Out of 16 crystals that contain cobalt, the aim was to find one with a longitudinal speed of sound of 5.833 km/s, allowing 0.070 km/s. Candidates were calculated one after another with MACE-MPA-0 in MACE 0.3.16.

The table below lists the mean nearest-neighbour distance of each candidate, taken from earlier calculations.

| candidate | mean nearest-neighbour distance (Å) |
|---|---|
| Co4NiCu (Cm) | 2.453 |
| Co5Ru2Si2Ge2 (P3m1) | 2.328 |
| FeCo2Pt (Pmm2) | 2.543 |
| TiAl3Co2 (P-3m1) | 2.529 |
| Co3Pt2 (C2/m) | 2.570 |
| MnFeCoNi5 (Pmm2) | 2.495 |
| CoNiCuSn (P2_1/m) | 2.566 |
| CoCu2Ag2Rh3 (P1) | 2.584 |
| CoNiIr2Si4 (Pm) | 2.351 |
| Co2Pt5RuSi8 (Cm) | 2.356 |
| Co3PdSi2Ge2 (Pm) | 2.317 |
| Fe3Co4Pd5 (Pmmm) | 2.613 |
| CoRuSi4 (C2/m) | 2.328 |
| AlCoAg (I4mm) | 2.523 |
| Co2NiIrSi8 (C2/m) | 2.327 |
| Al3Co (Imm2) | 2.463 |

Earlier data on crystals that contain cobalt showed a larger mean nearest-neighbour distance mostly paired with a lower longitudinal speed of sound. The next candidate was chosen with this in mind.

1. For the first candidate, Co5Ru2Si2Ge2, the calculation gave 5.570 km/s.
2. The last value fell short of the target, so Co3PdSi2Ge2, with its smaller mean nearest-neighbour distance of 2.317 Å, was calculated next, giving 5.826 km/s.

The search was finished after two runs: the value for Co3PdSi2Ge2 came to 5.826 km/s.